# Matching a desired Fermi velocity within a set of crystals that contain lanthanum

Suppose we need a crystal with a Fermi velocity of 2.080 ×10⁵ m/s, within 0.200 ×10⁵ m/s, from a set of 8 crystals that contain lanthanum. Calculations with WC in FLEUR MaX-R8.1 are done for one candidate after another. The crystal structures had been relaxed beforehand with r2SCAN. For each candidate, the mean atomic mass is known in advance, as listed here.

```
candidate     structure  mean atomic mass (u)
LaHfN2             R-3m                 86.35
Li3La        Cu3Au type                 39.93
LaPdSn     half-Heusler                121.35
LaHg          CsCl type                169.75
LaH2           fluorite                 46.98
LaTe          rock salt                133.25
LaAg          CsCl type                123.39
Li3La            P4/mmm                 39.93
```

The choice is guided by a trend seen in earlier results for crystals that contain lanthanum: a higher mean atomic mass mostly comes with a higher Fermi velocity. We begin with LaPdSn, which gives 1.873 ×10⁵ m/s. The result is too low. Following the rule of thumb, we pick LaTe, which has a higher mean atomic mass of 133.25 u, and obtain 6.076 ×10⁵ m/s. Following a straight line through the previous two results leads to a mean atomic mass of about 121.94 u, so the next candidate is LaAg, at 123.39 u. It gives 4.458 ×10⁵ m/s. Here the search comes to an end without success. According to the guiding rule and the values computed so far, the wanted crystal should have a mean atomic mass from 121.35 u to 123.39 u, but no untried candidate lies in that range. The nearest result was that of LaPdSn, 1.873 ×10⁵ m/s.